Here I try to find, out of 9 crystals of the NiAs type, one whose minimum optical phonon frequency is 134 cm⁻¹ within 3 cm⁻¹. Each candidate is calculated separately with PBE in VASP.

Earlier calculations provide the bulk modulus for each candidate, as follows.

```
candidate,bulk modulus (GPa)
PtBi,106.64
PdSb,105.37
FeSe,78.50
AuHg,62.58
PtPb,90.19
GeSn,47.47
NbCu,149.63
TaN,338.16
AlN,240.66
```

Among crystals of the NiAs type, those with a higher bulk modulus have mostly shown a higher minimum optical phonon frequency in earlier results. I relied on this when selecting candidates.

Starting with FeSe, I obtain a minimum optical phonon frequency of 94 cm⁻¹. The result is too low. I move to a higher bulk modulus and try NbCu (149.63 GPa), which gives 133 cm⁻¹. This is the crystal I was looking for.